Screening of films that contain molybdenum for a wanted work function

Among 15 films that contain molybdenum, one with a work function of 4.664 eV, within 0.070 eV, is sought. The work function is calculated for one candidate after another with PBE in VASP 6.6.1.

The table below lists the mean nearest-neighbour distance of the candidates as known from earlier calculations.

| candidate | crystal structure | film | mean nearest-neighbour distance (Å) |
|---|---|---|---|
| WMo2Si6(001) | C222 | 19.9 Å | 2.5346 |
| MoO2(001) | P4_2/mnm | 4.8 Å | 1.8819 |
| VMoAs2(10-10) | P-3m1 | 11.4 Å | 2.4689 |
| VPt4Mo(100) | C2/m | 16.8 Å | 2.7066 |
| MoB(110) | I4_1/amd | 6.6 Å | 2.0075 |
| NbNi2Mo(001) | – | 11 Å, Nb at the surface | 2.5537 |
| W3Mo2(010) | Fmmm | 9.0 Å | 2.6881 |
| TiMoN(100) | I-4m2 | 6.4 Å | 2.0409 |
| Mo3P2N(11-20) | – | 10 Å, N at the surface | 2.2646 |
| Nb2WMo2(101) | I4/mmm | 12.6 Å | 2.6790 |
| VMoN2(11-20) | P-6m2 | 4.2 Å | 2.0048 |
| TiMoN2(11-20) | P-6m2 | 7.2 Å | 2.0409 |
| WMo3(010) | Cmmm | 4.5 Å | 2.5682 |
| W4Mo(010) | Fmmm | 4.5 Å | 2.5970 |
| Rh3Mo(0001) | P6_3/mmc | 8.7 Å | 2.6039 |

For films that contain molybdenum, a larger mean nearest-neighbour distance has mostly been found together with a larger work function. The next candidate is chosen on this basis.

1. As the first candidate, Mo3P2N(11-20) is calculated, and its work function comes out as 4.003 eV.
2. The result falls short of the target, and a candidate with a larger mean nearest-neighbour distance is therefore chosen, namely Rh3Mo(0001) (2.6039 Å). It yields 5.122 eV.
3. Linear estimation from the last two results gives a mean nearest-neighbour distance of about 2.4650 Å. The nearest remaining candidate, VMoAs2(10-10) (2.4689 Å), is calculated and gives 4.652 eV.

The crystal sought is thus found after three runs.